Finding the biaxial strain in the (010) plane that gives W3MoSe8 (Pmm2) a desired volume per atom

At which biaxial strain in the (010) plane does the volume per atom of W3MoSe8 (Pmm2) come to 19.30 Å³, within 0.10 Å³? We settle this by calculations with GFN1-xTB in tblite 0.8.0. Calculations are available only at the following settings: 0, +1.5, +3 and +4.5 %.

A first calculation at 0 % yields 19.04 Å³. With the result too low, we can rely on a simple physical fact: stretching a crystal usually gives it more volume. The setting that this suggests next is +3 %, and it gives 20.04 Å³. The target lies between the results at 0 % and +3 %, so we try +1.5 %, which lies between them. It gives 19.54 Å³. No available setting reaches the target of 19.30 Å³ within the tolerance. The neighbouring settings 0 % and +1.5 % give results on either side of the target, but both fall outside it. The closest is +1.5 %, with 19.54 Å³. A straight line between the two results would reach the target at about +0.8 %.

It is useful to see these runs side by side, so the table below repeats each of them in the order in which it was made.

| strain (%) | volume per atom (Å³) |
|---|---|
| 0 | 19.04 |
| 3 | 20.04 |
| 1.5 | 19.54 |